CsAg2Br3 (Cmcm): setting the density by adjusting the share of Br replaced by Cl

The question was at which share of Br replaced by Cl the density of CsAg2Br3 (Cmcm) reaches 4.54 g/cm³, to within 0.03 g/cm³. I've tried to answer it with PBEsol calculations in GPAW. The set-up only allows runs at 0, 33.3, 66.7, 83.3 and 100 %, so I can't check any intermediate values.

To begin with I did a run at 100 % and got 4.29 g/cm³.

The opening run took the setting at one limit of the range and fell short. Every remaining candidate therefore lay on one side, and 66.7 % came next, giving 4.55 g/cm³.

That falls within the tolerance, so no further runs were needed.

Exactly 4.54 g/cm³ would, by interpolation between the runs, correspond to about 68.0 %.